We're looking among 13 crystals of the ReO3 type for one with a lattice parameter a of 4.683 Å, to within 0.050 Å. We work through them one by one, using PBE in VASP 6.6.1. For guidance, this is the known mean atomic mass of each candidate:

| candidate | mean atomic mass (u) |
|---|---|
| RhH3 | 26.5 |
| In3As | 104.8 |
| Hf3Cu | 149.8 |
| Cu3N | 51.2 |
| TiBr3 | 71.9 |
| Si3As | 39.8 |
| TaSi3 | 66.3 |
| SbS3 | 54.5 |
| AlC3 | 15.8 |
| AsSe3 | 78.0 |
| SnF3 | 43.9 |
| MoS3 | 48.0 |
| GaAs3 | 73.6 |

Looking at earlier results for crystals of the ReO3 type, we see that a higher mean atomic mass usually comes with a larger lattice parameter a. That tells us where to look.

1. The first candidate is Hf3Cu, which gives 4.907 Å.
2. Too high. Next is In3As, whose mean atomic mass is lower at 104.8 u, and it gives 5.723 Å.
3. So In3As took us further from the target, even though mean atomic mass said otherwise. Mean atomic mass is only a rough guide, and the search continues. Since the result is above the target, we pick MoS3 with its lower mean atomic mass of 48.0 u. That gives 4.705 Å.

That matches the target of 4.683 Å within the tolerance, so this crystal is the one we wanted.